This report tracks a search among 9 crystals of space group R-3m that contain bromine for a band gap of 2.8 eV within 0.1 eV, using PBEsol in GPAW, one candidate per run.

Earlier calculations give the following formation energy for the candidates:

| candidate | formation energy (eV/atom) |
|---|---|
| Fe2PBr | -0.168 |
| Cs4ZrHfBr12 | -1.849 |
| Fe2AsBr | 0.170 |
| K2BrCl | -1.932 |
| Ca2AsBr | -1.616 |
| Cs4GeSnBr12 | -1.371 |
| Ca2BrN | -1.541 |
| Sr2AsBr | -1.644 |
| Fe2SbBr | 0.448 |

In earlier results for crystals of space group R-3m that contain bromine, the band gap is mostly smaller where the formation energy is higher. This is used to pick candidates.

We start with Fe2PBr. Its band gap comes out as 0.0 eV.

Since the value is too low, we pick Cs4ZrHfBr12, whose formation energy is lower at -1.849 eV/atom. The result is 2.8 eV.

This is the crystal that was looked for, and the search ends.